**Search over biaxial strain in the (001) plane for a chosen density of TaAlCoRu (P4mm)**

The density of TaAlCoRu (P4mm) depends on the biaxial strain in the (001) plane. The aim is a value of 11.33 g/cm³, within 0.02 g/cm³. The runs use PET-OMAD-S in UPET. Calculations are available only at -0.75, 0, +0.75 and +1.5 %.

The starting point is +1.5 %. There the value is 11.02 g/cm³. A result that is too low calls for a change of setting. The change is chosen because stretching a crystal usually lowers its density. 0 % is taken next. It yields 11.24 g/cm³.

By a straight line through the last two results, the target lies at about −0.61 %. Of the available settings, −0.75 % is nearest. It yields 11.34 g/cm³. The tolerance is met. The search took three runs in total.